The question is at which strain along [111] under uniaxial stress the uniaxial stress of TbN (rock salt) reaches −2.278 GPa, within 0.400 GPa. This is answered by calculations with PBE in VASP 6.6.1. Only a fixed set of settings can be used for the runs, namely -1.6, -0.8, +0.8 and +1.6 %.

Starting at +1.6 %, the result is 4.214 GPa. The value so far is too high. Since more stretching needs more tensile stress, the next run uses +0.8 %, which gives 2.075 GPa.

The linear estimate based on the last two points is about −0.83 %. Since −0.8 % is the nearest setting that can be used, it was run next and yields −2.085 GPa. The result is close enough to the target of −2.278 GPa, and three runs were needed in total.

The runs are summarized in the following table, in chronological order.

```
strain (%)  uniaxial stress (GPa)
1.6                         4.214
0.8                         2.075
−0.8                       −2.085
```